The question is at which biaxial strain in the (0001) plane the strain normal to the plane of Bi2S3 (R-3m) reaches -1.74 %, within 0.20 %. Calculations with rev-vdW-DF2 in VASP 6.6.1 are used to answer it. No settings other than -1.5, -0.75, +0.75 and +1.5 % can be run.

A first run at -0.75 % gives 0.86 %.

Because a crystal that is stretched in a plane usually gets thinner across it, the search can respond to a value that is too high in a definite way. It continues with +1.5 %. That run gives -1.69 %.

This lies within the tolerance of the target, and the search ends.